### Search among crystals that contain aluminium for a target estimated Vickers hardness

We require a crystal, from 10 crystals that contain aluminium, whose estimated Vickers hardness is 4.46 GPa (tolerance 0.20 GPa). Each candidate is calculated in turn with SevenNet at the SevenNet-l3i5 level.

The table below lists the bulk modulus of every candidate, as obtained in earlier calculations.

```
candidate   structure  bulk modulus (GPa)
AlIn4P5           R3m                63.4
AlIn3N4            Pm               141.7
Al2Ga5InP8        I-4                72.2
Al3GaInAs5         Cm                60.1
Al4InSb5           Cm                43.5
Al2GaBAs4          Cm                65.1
Al3P2N          I-4m2                92.3
Al3SbAs2       C222_1                60.4
Al2Ga4P3N3       P3m1                95.9
Al2GaB3N6        P3m1               223.3
```

Earlier results for crystals that contain aluminium show that those with a higher bulk modulus mostly have a higher estimated Vickers hardness. This guides the choice of candidates.

The first candidate is Al3P2N, with an estimated Vickers hardness of 6.62 GPa. Since the value is too high, the search moves to a lower bulk modulus and takes Al4InSb5 (43.5 GPa), which yields 2.43 GPa. From the last two results, a linear estimate puts the target at a bulk modulus of roughly 67.1 GPa. Among those left, Al2GaBAs4 is nearest with 65.1 GPa. It yielded 4.57 GPa. That identifies the crystal sought. The search is complete after three runs.